## Matching a chosen mean nearest-neighbour distance within crystals that contain hafnium

Of 8 crystals that contain hafnium, one is sought whose mean nearest-neighbour distance is 2.15 Å, within 0.01 Å. Runs use PBE in CP2K, one candidate after another.

The table lists the mean atomic mass of each candidate, which is already known.

| candidate | structure | mean atomic mass (u) |
|---|---|---|
| HfTiPb2O6 | I4/m | 73.7 |
| Ba2HfPbO6 | P4/mmm | 75.6 |
| Hf5GeN8 | I-4 | 76.9 |
| Hf3VCN3 | Amm2 | 80.1 |
| HfSi2GeO8 | Cmm2 | 36.3 |
| HfCd2 | P6_3/mmc | 134.4 |
| HfTa2W3C6 | Pm | 97.0 |
| HfPbSO2 | Pmm2 | 89.9 |

For crystals that contain hafnium, earlier results link a higher mean atomic mass with a larger mean nearest-neighbour distance in most cases. That trend steers the choice of candidate.

First candidate: Ba2HfPbO6. It gives 2.28 Å. Since the value is too high, HfTiPb2O6 is chosen for its lower mean atomic mass of 73.7 u. Its result is 2.15 Å. The crystal matches the target of 2.15 Å, so no further crystals need checking.